One of 11 crystals of space group R3 that contain tin is to be identified whose maximum zone-centre phonon frequency without LO shift comes to 193.8 cm⁻¹, within 20.0 cm⁻¹. The candidates are calculated in turn with PET-OMat-S in UPET 0.3.1. For each candidate, the table below gives the mean nearest-neighbour distance obtained in previous calculations.

<table>
<tr><th>candidate</th><th>mean nearest-neighbour distance (Å)</th></tr>
<tr><td>MnZnSn2O6</td><td>2.07</td></tr>
<tr><td>Ir3RuSn4</td><td>2.75</td></tr>
<tr><td>Li2WSnS6</td><td>2.40</td></tr>
<tr><td>FeCuSn2O6</td><td>2.04</td></tr>
<tr><td>Ge7Sn5</td><td>2.59</td></tr>
<tr><td>Ru4SiSn3</td><td>2.53</td></tr>
<tr><td>CoAuSn2</td><td>2.63</td></tr>
<tr><td>Fe4Si3Sn</td><td>2.34</td></tr>
<tr><td>Li2WSnO6</td><td>1.97</td></tr>
<tr><td>Zr3Nb3SnSb</td><td>2.81</td></tr>
<tr><td>SrFeSnAsO6</td><td>2.01</td></tr>
</table>

For crystals of space group R3 that contain tin, previous calculations indicate that the maximum zone-centre phonon frequency without LO shift is mostly lower where the mean nearest-neighbour distance is larger. The candidates are selected on this basis.

For MnZnSn2O6, the first candidate, the calculation gives 577.7 cm⁻¹. This is too high, so a crystal with a larger mean nearest-neighbour distance is taken next: CoAuSn2, with a mean nearest-neighbour distance of 2.63 Å. It gives 225.7 cm⁻¹. By a linear estimate, the target corresponds to a mean nearest-neighbour distance of about 2.68 Å. The candidate nearest to this, Ir3RuSn4 at 2.75 Å, yields 194.2 cm⁻¹. The crystal sought has thereby been found, after three runs in total.